# Search over biaxial strain in the (110) plane for a prescribed band gap of Sr3ZrTi2O9 (P4/mmm)

Using VASP with PBEsol, we determined which biaxial strain in the (110) plane brings the band gap of Sr3ZrTi2O9 (P4/mmm) to 1.71 eV, allowing a deviation of 0.01 eV. Runs are available at -1, 0, +1 and +2 % and at no other settings.

The first run, at 0 %, gives 1.77 eV. The value is too high. A further run at +2 % was needed to determine the direction of the trend, and gives 1.64 eV. A straight line through the last two runs reaches the target at about +0.9 %. The nearest available setting is +1 %, which gives 1.71 eV. As this falls within the tolerance, the search stops, having taken three runs in total.